To find the biaxial strain in the (001) plane at which Sr2CaF6 (Immm) has a static permittivity of 8.36 (within 0.10), calculations were run with PBEsol using the unnamed code. Calculations exist at 0, +1.2, +2.4 and +3.6 %. Settings in between were not run.

The first setting tried is 0 %, and the result is 7.87.

The first run used a setting at one end of the available range, and its value came out too low. Only settings on one side of it remain, so the next run uses +1.2 %. It gives 8.30. The result is within the tolerance, so the search stops here.